**Finding the biaxial strain in the (001) plane that gives CoNiSi4 (P4/mmm) its wanted mean nearest-neighbour distance**

The task: find the biaxial strain in the (001) plane that gives CoNiSi4 (P4/mmm) a mean nearest-neighbour distance of 2.293 Å, within 0.001 Å. We use LDA in SIESTA 5.4.2. Only the settings 0, +0.5, +1 and +1.5 % are available for a run, and the search stays within them.

At 0 %, the first calculation yields 2.289 Å. So far the value is too low. We know that stretching a crystal usually moves its atoms apart. This points to +1 % as the next setting, and it yields 2.297 Å.

Drawing a straight line through the last two results, we expect the target at about +0.50 %. The closest setting we can use is +0.5 %, which yields 2.293 Å. This lies within the tolerance, so the search stops after three runs.